The search here runs through 12 crystals that contain molybdenum, looking for a maximum lasting d-shell moment of 0.15 μB within 0.01 μB. Each candidate is calculated in turn with PBEsol+DMFT, using w2dynamics. Before these calculations, the crystal structures had been relaxed with r2SCAN. The calculations assume a paramagnet at 600 K. As a starting point, here is the maximum instantaneous d-shell moment of each candidate from earlier calculations.

| candidate | max. instantaneous moment of a d shell (μB) |
|---|---|
| WMo (P4/nmm) | 1.73 |
| W3Mo (Cmcm) | 1.71 |
| Mo2Si (P-31m) | 1.76 |
| ZrTaMoSi6 (P2) | 1.72 |
| W3Mo2C5 (P-6m2) | 1.70 |
| ZrTa2MoSi2 (Fmm2) | 1.78 |
| WMoSi4 (P4/nmm) | 1.66 |
| Ti3Al2Mo (P-3m1) | 1.68 |
| Ni3Mo (Pmmn) | 1.79 |
| HfMo2C3 (P-3m1) | 1.74 |
| MoB2 (R-3m) | 1.72 |
| Ba2WMoO6 (Fm-3m) | 2.25 |

Previous results offer a hint for crystals that contain molybdenum: where the maximum instantaneous d-shell moment is larger, the maximum lasting d-shell moment is mostly larger too.

1. The search starts with W3Mo2C5, which gives 0.02 μB.
2. Since the value is below the target, HfMo2C3 follows, its maximum instantaneous d-shell moment of 1.74 μB being larger. It returns 0.11 μB.
3. A straight line through the last two results puts the target at a maximum instantaneous d-shell moment of about 1.76 μB. Of the candidates left, Mo2Si comes nearest (1.76 μB), and it gives 0.07 μB.
4. That result for Mo2Si does not fit the rule of thumb, showing that more than maximum instantaneous d-shell moment is at play. More candidates remain to be tried. Since the value is below the target, Ni3Mo follows, its maximum instantaneous d-shell moment of 1.79 μB being larger. It returns 0.15 μB.

This is the crystal the search was looking for, found after four runs.